We want the pressure that brings the elastic constant C12 of LiF (rock salt) to 56 GPa, with a tolerance of 2 GPa. To find it, we run calculations with PBE in Quantum ESPRESSO at several settings. Keep in mind that results can be obtained for 0, 5, 10, 15 and 20 GPa only, so those are the settings we can check.

At 0 GPa, the first calculation gives 46 GPa.
We began at one end of the range and got a value below the target. The search can only continue in one direction now. Trying 10 GPa gives 64 GPa.
From the last two results, a straight line suggests about 5.6 GPa. So we try 5 GPa, the nearest available setting. The result is 56 GPa.
The result falls within the tolerance, so the search is finished after three runs.